## Finding a crystal with the wanted effective electron mass among crystals that contain silver

Which of these 11 crystals that contain silver reaches an effective electron mass of 0.48 mₑ, within 0.03 mₑ? We find out by running r2SCAN in VASP on one candidate after another.

Here is the band gap for each candidate, taken from earlier calculations.

<table>
<tr><th>candidate</th><th>band gap (eV)</th></tr>
<tr><td>AgNO3 (R3m)</td><td>1.9</td></tr>
<tr><td>NaAgCO3 (P6_3/mmc)</td><td>1.5</td></tr>
<tr><td>NaAgS (I4/mmm)</td><td>2.2</td></tr>
<tr><td>AlAgSnTe4 (I-4)</td><td>0.9</td></tr>
<tr><td>InAg2BSe4 (I-4)</td><td>0.9</td></tr>
<tr><td>LaScAg2O4 (P2/m)</td><td>2.8</td></tr>
<tr><td>Ag6AsPS8 (Pm)</td><td>1.1</td></tr>
<tr><td>Ag3SnP7 (P2_1/m)</td><td>0.7</td></tr>
<tr><td>CdAg2SiSe2S2 (C2)</td><td>1.1</td></tr>
<tr><td>Rb2NaTi2AgO6 (C2)</td><td>2.8</td></tr>
<tr><td>Na4Ag5P3 (P-1)</td><td>0.6</td></tr>
</table>

Earlier results give a guide for crystals that contain silver: when the band gap is larger, the effective electron mass is mostly larger as well.

1. The first candidate, InAg2BSe4, comes out at 0.11 mₑ.
2. The value is too low. Going to a larger band gap, the next candidate is AgNO3 at 1.9 eV, giving 0.89 mₑ.
3. A linear estimate from the last two results points to a band gap of roughly 1.4 eV. The closest remaining candidate is NaAgCO3, at 1.5 eV, which gives 0.47 mₑ.

This crystal meets the target, and we stop after three runs.